### Finding the strain along [11-20] under uniaxial stress that gives Ga4In2SbAs5 (P3m1) the wanted uniaxial stress

To find out which strain along [11-20] under uniaxial stress brought the uniaxial stress of Ga4In2SbAs5 (P3m1) to −1.9 GPa (within 0.2 GPa), I did a series of calculations in GPAW 26.7.0 with r2SCAN. The calculations could only be run at -2, -1, +1 and +2 %.

Starting at −1 %, I got −1.0 GPa.

The result so far was too high, and more stretching needs more tensile stress. That pointed to −2 % as the next setting, which gave −2.0 GPa. With that run inside the tolerance, the search was complete after two runs.